Screening crystals of two elements for a given minimum direct gap

The aim is to find, among 9 crystals of two elements, a crystal with a minimum direct gap of 2.5 eV, to within 0.1 eV. Each candidate is calculated in turn with LAK in VASP 6.6.1. The crystal structures were relaxed beforehand with r2SCAN. For guidance, here is the mean atomic mass of each candidate, known beforehand.

```
candidate,structure,mean atomic mass (u)
AlAs,wurtzite,50.95
SiC,zinc blende,20.05
Sn3N4,Fd-3m,58.88
BaO2,Pnma,56.44
Al2O3,R3m,20.39
Ta2O5,Pmmn,63.13
ZnTe,zinc blende,96.49
Al2O3,R-3c,20.39
SiC,R3m,20.05
```

Guide for the choice: in earlier results for crystals of two elements, crystals with a higher mean atomic mass have mostly had a smaller minimum direct gap. The search begins with Sn3N4, with a minimum direct gap of 1.3 eV. The result is below the target. Next is AlAs, whose mean atomic mass is lower at 50.95 u. It gives 2.6 eV. It matches the target of 2.5 eV, and I stop after two runs.